The volume per atom of MgCdTe2 (R3m) should come to 33.812 Å³, within 0.200 Å³. I searched for the share of Cd replaced by Zn that does this, using PET-OMat-S in UPET 0.3.1. The calculations can only be done at 0, 33.3, 66.7 and 100 %, so those are the values to pick from.

I began with a run at 33.3 %. It came out at 34.230 Å³. The value was too high. With one point I didn't know the direction, so I tried 0 %. That gave 35.423 Å³. The last step moved away from the target. Next was 66.7 %, in the other direction. That gave 33.103 Å³. I could not reach 33.812 Å³. The neighbouring settings 33.3 % and 66.7 % bracket it, but both results are outside the tolerance. 33.3 % is closest, with 34.230 Å³. A straight line between them crosses the target near 46 %.

This table sums up the runs above, in order.

```
share replaced (%),volume per atom (Å³)
33.3,34.230
0,35.423
66.7,33.103
```